This search looks among 13 crystals of space group R3 for a refractive index of 2.15, within 0.03, calculating one candidate at a time with LDA in VASP. The table below lists the band gap of each candidate, taken from earlier calculations.

| candidate | band gap (eV) |
|---|---|
| AlGa2InO6 | 2.88 |
| AlIn3O6 | 1.91 |
| Mg2TiGeO6 | 3.28 |
| MgHf2ZnO6 | 4.58 |
| LuAl2GaO6 | 4.38 |
| MgZnSn2O6 | 2.07 |
| ScAlBi2O6 | 2.91 |
| SnPbBi2O6 | 2.04 |
| MgZnSi2O6 | 4.84 |
| Al3InO6 | 3.84 |
| YSc2InO6 | 3.72 |
| LaScAlBiO6 | 2.93 |
| Mg2SiGeO6 | 4.94 |

For crystals of space group R3, earlier results indicate that the refractive index is mostly lower where the band gap is larger, which informs the choice of candidate.

1. For the first candidate, MgZnSi2O6, the result is 1.85.
2. YSc2InO6 follows, as its band gap of 3.72 eV is smaller and the last result was too low. The result is 2.16.

This is within the tolerance of the target, so this crystal is the one sought.